# Finding the share of Cl replaced by I that gives NaCl (rock salt) a chosen lattice parameter a

The share of Cl replaced by I is varied until the lattice parameter a of NaCl (rock salt), calculated with PBEsol in Quantum ESPRESSO 7.5, lies within 0.040 Å of 5.609 Å. Calculations are available only at 0, 25, 50, 75 and 100 %.

At 75 %, the first run gives 6.261 Å. A second run is needed to find the direction, as the value is too high. At 50 % it gives 6.085 Å. The step was in the right direction but too short. Going on to 25 % gives 5.872 Å. The last step went the right way but not far enough, so the next run is at 0 %. It gives 5.611 Å. The result is within the tolerance, and no further run is needed.